Question: at which share of Hf replaced by Sc does the linear thermal expansion coefficient at 300 K of HfN (rock salt) reach 5.4 ×10⁻⁶/K, within 0.1 ×10⁻⁶/K? Calculations with PET-OMAD-S in UPET 0.3.1 answer it. Runs are available only at 0, 25, 50, 75 and 100 %.

First run: 75 %, giving 7.5 ×10⁻⁶/K. Too high. A second run at 25 % shows which way to go. It gives 5.9 ×10⁻⁶/K.

A straight line through the two latest runs meets the target at about 9 %. At 0 %, the nearest setting, the run gives 5.4 ×10⁻⁶/K. This meets the target of 5.4 ×10⁻⁶/K. No further runs.